In this example, the question is at which biaxial strain in the (0001) plane the volume per atom of SiC (wurtzite) reaches 10.268 Å³, within 0.030 Å³. To answer it, we run calculations with LAK in VASP 6.6.1. In this tutorial, the only settings we can run are -1.5, -0.75, 0, +0.75 and +1.5 %.

To begin, a run at +1.5 % yields 10.700 Å³.
So far the value is too high. Since stretching a crystal usually gives it more volume, the next setting should lie on the side this points to, so we try +0.75 %. It gives 10.553 Å³.
A straight line through the last two runs reaches the target at about -0.70 %. The nearest available setting is -0.75 %, which gives 10.262 Å³.
This result is close enough to the target of 10.268 Å³, and the search stops here after three runs.